Calculations with AM05 in SIESTA were used to find the share of Se replaced by S that brings the mean nearest-neighbour distance of MgSe (rock salt) to 2.68 Å within 0.01 Å. The computed settings are restricted to 0, 25, 50 and 100 %.

A first run was made at 100 %. It gives 2.61 Å. An end setting was used first and its value is too low. Only one side is left to search, and 25 % comes next, with 2.72 Å. A linear estimate based on the last two runs gives about 52 %. Of the available settings, 50 % is closest. It yields 2.68 Å. The result agrees with the target of 2.68 Å within the tolerance, so no further runs were made.

The runs described above are listed below in the order in which they were performed.

```
share replaced (%)  mean nearest-neighbour distance (Å)
100                                                2.61
25                                                 2.72
50                                                 2.68
```